Calculations with r2SCAN in the unnamed plane-wave code were used to find the share of Te replaced by Se giving HgTe (zinc blende) a density of 7.721 g/cm³, within 0.009 g/cm³. Only the settings 0, 25, 50, 75 and 100 % were available for the runs.

The search began at 75 %, which gave 7.808 g/cm³. The result exceeded the target, but a single run gave no direction. A second run at 100 % gave 7.850 g/cm³. The last two runs, joined by a straight line, met the target near 23 %. The next run used 25 %, as near as was available, and gave 7.718 g/cm³. The result fell within the tolerance, and no further runs were needed.